I wanted to know at which number of layers the electron affinity of CdCl2 (P-4m2) reaches 3.4 eV, within 0.1 eV. I answered this with calculations using PBE0@PBE in GPAW. All calculations start from structures that I relaxed earlier with r2SCAN+D3(BJ). The answer has to come from runs at 1, 2, 3 and 5 layers, as I cannot run at any other setting.

At 5 layers, the first run gives 4.0 eV.

At the extreme setting used first, the result was too high. I therefore turned to the remaining side and ran 2 layers, which gives 3.8 eV.

Since the step went the right way but stopped short, I continued to 1 layer, which gives 3.5 eV.

With this result the search is finished, after three runs in total.